Finding a crystal with a given Drude plasma energy among crystals that contain aluminium

PBE calculations in VASP, done one candidate at a time, are used to find which of 12 crystals that contain aluminium has a Drude plasma energy within 0.09 eV of 4.78 eV.

The following table collects the Fermi velocity of the candidates, as obtained in earlier calculations.

```json
[
  {"candidate": "TiAlCoCu", "structure": "P4mm", "mean Fermi velocity (×10⁵ m/s)": 2.81},
  {"candidate": "AlMoN2", "structure": "P3m1", "mean Fermi velocity (×10⁵ m/s)": 2.27},
  {"candidate": "Hf2AlCu", "structure": "P3m1", "mean Fermi velocity (×10⁵ m/s)": 3.27},
  {"candidate": "LiAl2Ir", "structure": "Heusler", "mean Fermi velocity (×10⁵ m/s)": 7.60},
  {"candidate": "AlCo2Ir", "structure": "P4/mmm", "mean Fermi velocity (×10⁵ m/s)": 2.82},
  {"candidate": "Al2CuRu", "structure": "P4/mmm", "mean Fermi velocity (×10⁵ m/s)": 6.53},
  {"candidate": "TiAl", "structure": "I4_1/amd", "mean Fermi velocity (×10⁵ m/s)": 3.04},
  {"candidate": "Ta2AlCu", "structure": "Pmmm", "mean Fermi velocity (×10⁵ m/s)": 3.90},
  {"candidate": "AlCuWMo", "structure": "F-43m", "mean Fermi velocity (×10⁵ m/s)": 5.13},
  {"candidate": "TaAl2", "structure": "P6/mmm", "mean Fermi velocity (×10⁵ m/s)": 3.94},
  {"candidate": "TiAl2Co", "structure": "R-3m", "mean Fermi velocity (×10⁵ m/s)": 2.40},
  {"candidate": "AlFe", "structure": "CsCl type", "mean Fermi velocity (×10⁵ m/s)": 3.08}
]
```

For crystals that contain aluminium, earlier results suggest that the Drude plasma energy is mostly higher where the Fermi velocity is higher. We use this as a guide.

The first candidate is AlCuWMo, and its Drude plasma energy comes out as 5.27 eV.

Because the last result is too high, the next choice is TaAl2, a crystal with a lower Fermi velocity (3.94 ×10⁵ m/s). It gives 4.78 eV.

The target is met by TaAl2, at 4.78 eV.